# Selection of a crystal with a specified mean nearest-neighbour distance from crystals that contain chromium

The aim was to identify, among 11 crystals that contain chromium, a crystal whose mean nearest-neighbour distance equals 2.00 Å to within 0.01 Å. Calculations at the PBEsol level were run with GPAW for one candidate at a time.

The following table lists the candidates together with their known mean atomic mass.

| candidate | structure | mean atomic mass (u) |
|---|---|---|
| CrMo2N3 | P-6m2 | 48 |
| Ti2TaCrC2 | P6_3/mmc | 59 |
| CrFeBi2 | P-3m1 | 131 |
| ZrCrCN | P4/mmm | 42 |
| TaNb2Cr3C6 | P-6 | 50 |
| MnCr2O4 | spinel | 32 |
| Cr2FeCoO6 | R3 | 31 |
| NbCr4MoC6 | P-6m2 | 39 |
| NbCrCN | R3m | 43 |
| TaCrP8 | C2 | 48 |
| VCr2O4 | spinel | 31 |

Among crystals that contain chromium, a higher mean atomic mass has mostly been found together with a larger mean nearest-neighbour distance in earlier results. The choice of the next candidate is guided by this. The first candidate was ZrCrCN, for which a mean nearest-neighbour distance of 2.15 Å was obtained. The value exceeds the target. Accordingly, Cr2FeCoO6, whose mean atomic mass is lower at 31 u, was calculated next and yielded 1.92 Å. Drawing a straight line through the previous two results pointed to a mean atomic mass of about 35 u. Among those left, MnCr2O4 (32 u) was closest. Its result was 2.00 Å. This crystal meets the tolerance and is recorded as the result of the search, which required three runs.